The aim of this series is to determine at which biaxial strain in the (001) plane the density of ZrSi (Pnma) reaches 5.93 g/cm³, within 0.01 g/cm³. Calculations with PBEsol in VASP are used to answer this. Only the settings -2.4, -1.6, -0.8 and 0 % are open to calculation in the present work.

The initial run was made at −1.6 % and produced 5.86 g/cm³. Because stretching a crystal usually lowers its density, a value that is too low indicates which side of the range to pursue. The run at −2.4 % was chosen on that basis and yields 5.93 g/cm³. The result is within the tolerance, so no further runs are required.